At which strain along [010] under uniaxial stress does the mean nearest-neighbour distance of GaSBr (Pmmn) equal 2.4312 Å, within 0.0010 Å? Calculations with LDA in CP2K 2026.2 settle it. The search is limited to -3.6, -2.4, -1.2 and 0 %. Runs cannot be made at any other setting.

At -2.4 %, the first calculation gives 2.4420 Å. The result lies above the target. A second setting is needed to see the trend. At -1.2 %, the value is 2.4350 Å. A straight line through the last two runs reaches the target at about -0.5 %. The nearest available setting is 0 %. It gives 2.4288 Å. No available setting reaches 2.4312 Å within the tolerance. The target lies between the results of -1.2 % and 0 %, which are neighbours. Of these, 0 % is closer, at 2.4288 Å. The line joining the two results meets the target at about -0.5 %.

The runs above are summarized in the table below. They are listed in the sequence in which they were run.

| strain (%) | mean nearest-neighbour distance (Å) |
|---|---|
| -2.4 | 2.4420 |
| -1.2 | 2.4350 |
| 0 | 2.4288 |